Here we look for the biaxial strain in the (001) plane at which the maximum zone-centre phonon frequency without LO shift of NbAs (I4_1md) equals 284 cm⁻¹, within 1 cm⁻¹, based on PET-OMAD-S calculations in UPET 0.3.1. Runs are available only at the following settings: -2, -1, 0, +1 and +2 %.

A first run at +1 % yields 265 cm⁻¹. That is too low. One run does not show which way to go, so a second run follows at 0 %. It gives 271 cm⁻¹. From a straight line through the two latest results, the target should be reached at roughly -2.2 %. At -2 %, the nearest setting available, the result is 284 cm⁻¹. That is within the tolerance, so the search ends here.